# Locating a required minimum optical phonon frequency among crystals of space group P4/nmm

Exercise: which of 16 crystals of space group P4/nmm has a minimum optical phonon frequency of 38.9 cm⁻¹, within 2.0 cm⁻¹? The minimum optical phonon frequency is calculated with PET-OMAD-S in UPET, one candidate at a time.

From earlier calculations, the candidates have the following values of bulk modulus.

| candidate | bulk modulus (GPa) |
|---|---|
| KMgBi | 19.9 |
| NaLiTe | 23.7 |
| SrZnSbF | 48.1 |
| HfSiO | 183.1 |
| RbCdSb | 20.4 |
| BaAl2 | 32.7 |
| VRuN | 296.6 |
| LiBe2GeSn | 63.6 |
| SrAgTeF | 51.4 |
| NaBe2Ge2 | 67.6 |
| HfGeTe | 98.3 |
| HfTaN | 180.1 |
| TiV2N | 197.6 |
| KLiSe | 24.6 |
| CaZnAsF | 63.0 |
| KCdSb | 22.8 |

Use the trend found earlier for crystals of space group P4/nmm: a higher bulk modulus mostly means a higher minimum optical phonon frequency.

The first candidate is SrAgTeF, with a minimum optical phonon frequency of 52.8 cm⁻¹. This is too high, so a crystal with a lower bulk modulus comes next: RbCdSb, with a bulk modulus of 20.4 GPa. It gives 37.9 cm⁻¹. Its value matches 38.9 cm⁻¹ within the tolerance, so this is the crystal looked for.